Selection by density from crystals of four elements

The search covers 12 crystals of four elements. Density is calculated successively with MACE-MPA-0 in MACE until a value within 0.30 g/cm³ of 3.74 g/cm³ is found.

The following table lists the known mean atomic mass of each candidate.

| candidate | mean atomic mass (u) |
|---|---|
| FeRuSb2O6 (Pmm2) | 50 |
| KLuTi2O6 (Amm2) | 41 |
| Pd2Ir2SiGe (P3m1) | 116 |
| CsGaSO (Pmm2) | 63 |
| Ga3In2Sb2As3 (Cm) | 91 |
| AlGaAsP (Pmm2) | 51 |
| NaHf2AlO6 (P4/mmm) | 50 |
| CaMgTi2O6 (I-42m) | 26 |
| BeGeAsP (R3m) | 47 |
| TiTaCN (R3m) | 64 |
| Co2Ag5Pd2Sn3 (P3m1) | 102 |
| Ga6Sb3As2P (P31m) | 80 |

Earlier results for crystals of four elements show that those with a higher mean atomic mass mostly have a higher density. This guides the choice of candidates.

Candidate 1: NaHf2AlO6, result 6.17 g/cm³. The result exceeds the target. The next choice, CaMgTi2O6, has a lower mean atomic mass of 26 u and gives 3.85 g/cm³. The result matches 3.74 g/cm³, so this crystal is the one sought. The search ends after two runs.